## Which of the films that contain hafnium has the wanted electron affinity

One candidate at a time, r2SCAN calculations in the unnamed plane-wave code give the electron affinity of 15 films that contain hafnium, until one reaches 3.667 eV within 0.100 eV.

The candidates and their band gaps, as found in earlier calculations, are these:

\begin{tabular}{lrrr}
\hline
candidate & crystal structure & film & band gap (eV) \\
\hline
HfGeO4(001) & I4\_1/a & 8.0 Å & 4.388 \\
Hf2CN4(11-20) & P-3m1 & 8.8 Å & 2.280 \\
HfSiO4(010) & Cmmm & 6.5 Å & 2.659 \\
HfSe2(001) & P2\_1/c & 13.2 Å & 1.296 \\
Na2HfZnO4(010) & C2/m & 7.8 Å & 2.083 \\
HfCdO3(11-20) & R3c & 11.0 Å & 2.789 \\
HfVO4(010) & Cmmm & 6.6 Å & 0.149 \\
ZrHfO4(001) & P-42\_1m & 19.3 Å & 4.073 \\
MgHfIn2O6(11-20) & P-3m1 & 3.5 Å & 2.570 \\
HfSi4C5(100) & I-4 & 7.1 Å & 0.151 \\
HfTiO4(001) & P2/c & 10.3 Å & 2.646 \\
KLaHf2O6(100) & I-42m & 11.4 Å & 4.281 \\
Zr3HfO8(010) & Immm & 6.9 Å & 4.387 \\
HfNF(110) & half-Heusler & 16.3 Å & 3.598 \\
SrHfO3(001) & Pnma & 8.6 Å & 4.077 \\
\hline
\end{tabular}

The choice of candidate follows a pattern seen earlier for films that contain hafnium. Where the band gap is larger, the electron affinity is mostly smaller.

1. Starting with MgHfIn2O6(11-20), we obtain an electron affinity of 3.810 eV.
2. Since the value exceeds the target, HfCdO3(11-20) follows, with a larger band gap of 2.789 eV. It yields 3.761 eV.

Its value matches the target of 3.667 eV within the tolerance, so this is the crystal the search looked for.